# Finding the pressure that gives Al2AsP (R3m) the wanted band gap

We look for the pressure that brings the band gap of Al2AsP (R3m) to 1.053 eV, to within 0.010 eV, calculating with PBEsol in VASP 6.6.1. Only the settings 0, 2, 4 and 8 GPa were available for the calculations.

The search begins at 0 GPa, with a result of 1.250 eV. Our first run used the outermost setting there is, and the value it gave is too high. That leaves just one side to explore, so we move on to 4 GPa, which yields 1.150 eV. A straight line through the last two runs reaches the target at about 7.9 GPa. The nearest available setting is 8 GPa, which gives 1.058 eV. Since the result now agrees with the target within the tolerance, no further runs are needed.